Calculations with SevenNet-l3i5 in SevenNet were used to determine at which strain along [0001] under uniaxial stress the density of Mg3Zn2O5 (R-3m) comes to 4.745 g/cm³, within 0.008 g/cm³. Runs are available at -3, -1.5, 0, +1.5 and +3 % and at no other settings, which means the setting in question can only be one of these.

The search begins at -3 %, where the result is 4.855 g/cm³.
It is known that stretching a crystal usually lowers its density. With the current value too high, this pointed the search toward -1.5 %, and the run there gave 4.817 g/cm³.
A straight line through the last two runs reaches the target at about +1.3 %, so the nearest available setting, +1.5 %, is taken next and gives 4.740 g/cm³.
Since the value is within the tolerance, the search ends at this run, having used three runs in total.

The table below lists every run described above, in the order in which it was carried out.

```
strain (%)  density (g/cm³)
-3                    4.855
-1.5                  4.817
1.5                   4.740
```